## How to tune the minimum direct gap of Sn2OF5 (C2/m) through the strain along [010] under uniaxial stress

For Sn2OF5 (C2/m), we want to find the strain along [010] under uniaxial stress at which the minimum direct gap comes to 3.098 eV, within 0.006 eV. We answer this with calculations using SCAN in VASP. The atomic positions and cell shapes come from an earlier relaxation with r2SCAN. To answer this, we work with a short list of settings: -2.4, -1.2, 0, +1.2 and +2.4 %. No other settings can be used for the runs.

We begin at 0 %. This first run gives 3.052 eV. We are too low so far. A single run does not show which way to go, so a second run at +1.2 % is needed. It gives 3.023 eV. A linear estimate from the last two runs puts the target at about −1.9 %. The nearest setting we can use is −2.4 %, which gives 3.118 eV. A straight line through the last two runs reaches the target at about −1.6 %. The nearest setting available is −1.2 %, and it gives 3.086 eV. Between −2.4 % and −1.2 % there is no further setting to try, and the target of 3.098 eV falls between their results. Since neither lies within the tolerance, no setting matches. Of the two, −1.2 % comes closest, giving 3.086 eV. Joining the two results by a straight line, we would reach the target at about −1.6 %.